Matching a wanted mean nearest-neighbour distance within crystals that contain platinum

I searched 10 crystals that contain platinum for a mean nearest-neighbour distance of 2.782 Å, with a tolerance of 0.010 Å, calculating one candidate at a time with PBEsol in VASP.

The mean atomic mass is already known for every candidate, as listed below.

```
candidate  structure  mean atomic mass (u)
FeCuPt2       P4/mmm                 127.4
Mn2Pd5Pt      P4/mmm                 104.6
Ni3PtGe4          R3                  82.7
PtSb       NiAs type                 158.4
FePdPt2       P4/mmm                 138.1
LiPt2S3         R-3m                  82.2
Pt2Te3Se          P1                 142.0
Co2PdPtO4       C2/m                  60.4
Al3CoPtRh       Immm                  73.0
ZnPt6Sn        Fm-3m                 169.3
```

Among crystals that contain platinum, a higher mean atomic mass has mostly gone with a larger mean nearest-neighbour distance in earlier results. I relied on that when picking candidates. The first run, on Al3CoPtRh, gives 2.518 Å. That is too low. The next candidate has a higher mean atomic mass. It is Mn2Pd5Pt, at 104.6 u, and it gives 2.721 Å. The value is too low, so FeCuPt2 is tried next for its higher mean atomic mass of 127.4 u. It gives 2.632 Å. That result for FeCuPt2 goes against the trend, so the mean atomic mass alone doesn't decide it. I continued from this point. To bring the value up, Pt2Te3Se is chosen for its higher mean atomic mass (142.0 u). Result: 2.625 Å. That result for Pt2Te3Se goes against the trend, so the mean atomic mass alone doesn't decide it. I continued from this point. To bring the value up, ZnPt6Sn is chosen for its higher mean atomic mass (169.3 u). Result: 2.788 Å. This crystal is the one I was searching for.